# Finding the share of Ge replaced by Sb that gives SiGe (C2/m) a chosen lattice parameter c

At which share of Ge replaced by Sb does the lattice parameter c of SiGe (C2/m) reach 7.914 Å, within 0.006 Å? We answer this with calculations using PET-OMat-S in UPET. Only the following settings can be used in a run: 0, 5.56, 8.33 and 16.67 %.

The first run, at 16.67 %, gives 8.041 Å. The result of the first run, made at the edge of the range of settings, was above the target. This leaves settings on one side only. Of these, 8.33 % is run next, with the result 7.973 Å. A linear estimate from the last two runs puts the target near 1.1 %. We use the closest available setting, 0 %. It gives 7.918 Å. This result is within the tolerance, and the search ends after three runs.